This section searches for the strain along [11-20] under uniaxial stress that brings the volume per atom of Rh (hcp) to 14.22 Å³, within 0.01 Å³. All runs use PET-OMat-S in UPET. The calculations are possible at 0, +0.8, +1.6 and +2.4 % and at no other setting.

The first run, at 0 %, gives 14.13 Å³. So far the result is too low. We know that stretching a crystal usually gives it more volume. This points to +0.8 %, which yields 14.17 Å³. A linear estimate from the last two points puts the target at about +1.80 %. The closest setting available is +1.6 %, and it yields 14.21 Å³. This meets the target of 14.22 Å³ within the tolerance, and the search finishes after three runs.